Search over pressure for a chosen minimum direct gap in GeBi2Te4 (R-3m)

The minimum direct gap of GeBi2Te4 (R-3m) is to be brought to 0.29 eV (tolerance 0.01 eV) by varying the pressure. Each run uses PBE in CP2K. Structures: relaxed with rev-vdW-DF2 before these calculations. The calculations can be done at 0, 1.5, 3 and 4.5 GPa and at no other settings.

Run 1, at 0 GPa, gives 0.50 eV.

The starting setting was the end of the available range, and its value was too high. The search can move in one direction only. Next: 1.5 GPa, giving 0.41 eV.

From a linear estimate through the last two points, the target lies at about 3.5 GPa. The nearest setting available is 3 GPa, which gives 0.37 eV.

Not yet far enough. Continuing in the same direction to 4.5 GPa gives 0.29 eV.

The target was 0.29 eV, and this result is within tolerance. Done.

Each of the runs above appears in the following table, earliest first.

| pressure (GPa) | minimum direct gap (eV) |
|---|---|
| 0 | 0.50 |
| 1.5 | 0.41 |
| 3 | 0.37 |
| 4.5 | 0.29 |